Goal: find the strain along [110] under uniaxial stress at which the mean nearest-neighbour distance of GaAs (zinc blende) reaches 2.4547 Å, within 0.0009 Å. We run PBEsol calculations in GPAW 26.7.0. The only settings we can calculate are -2.4, -1.2, 0, +1.2 and +2.4 %.

The run at −2.4 % gives 2.4458 Å.

The current value is too low. Because stretching a crystal usually moves its atoms apart, the search continues with −1.2 % and gets 2.4546 Å.

This is within the tolerance, so the search stops here.